Using CP2K with PBE, the workflow calculates the mean nearest-neighbour distance of 11 crystals of space group I4mm that contain oxygen one by one until it finds a value of 1.8173 Å, within 0.0200 Å.

Each candidate's mean atomic mass is already known and serves as a guide. The values are listed below.

```
candidate  mean atomic mass (u)
WSiO5                      41.7
ZrMoO5                     38.2
VMoO5                      32.4
CaZrCuO4                   37.0
HfTiPb2O6                  73.7
Sr3HfTiO7                  50.1
GaBiTeO2                   87.7
WGeO5                      48.1
KLaRuO4                    49.0
WSnO5                      54.6
TiPbTeO2                   82.9
```

Since, among crystals of space group I4mm that contain oxygen, the mean nearest-neighbour distance has mostly been larger where the mean atomic mass is higher, the workflow takes this into account when choosing the next candidate.

The first candidate is ZrMoO5, whose mean nearest-neighbour distance comes out as 1.8793 Å. This is too high, so the next candidate should have a lower mean atomic mass. The choice is VMoO5, whose mean atomic mass is 32.4 u, and it gives 1.8244 Å. This crystal is therefore the one the search was looking for, and the search ends after two runs.